Which crystal has a Young's modulus of 79 GPa, within 4 GPa? There are 8 crystals that contain phosphorus to choose from. We calculate the Young's modulus for one at a time, with vdW-DF-C09 in SIESTA. Each candidate's volume per atom is known from earlier calculations and is shown in the table.

| candidate | structure | volume per atom (Å³) |
|---|---|---|
| GaBP2 | P3m1 | 16.0 |
| GaBP2 | R3m | 16.0 |
| AlPSe4 | I-4 | 25.4 |
| In2PN | P-4m2 | 20.6 |
| LiZnP | half-Heusler | 15.6 |
| Al2PN | R3m | 15.3 |
| BP | wurtzite | 11.9 |
| AlP | wurtzite | 20.9 |

Earlier results for crystals that contain phosphorus show that those with a larger volume per atom mostly have a lower Young's modulus. We use this to choose the next candidate.

1. The first candidate is BP. Its Young's modulus comes out as 357 GPa.
2. The value exceeds the target. Next is AlP, with a larger volume per atom, namely 20.9 Å³. The calculation gives 109 GPa.
3. This is too high. So we pick a crystal with a larger volume per atom: AlPSe4, with 25.4 Å³. It gives 42 GPa.

The results so far and the search rule place the wanted volume per atom between 20.9 Å³ and 25.4 Å³. None of the untried candidates has a volume per atom in that range. The closest result was that of AlP, at 109 GPa. The search ends here after three runs.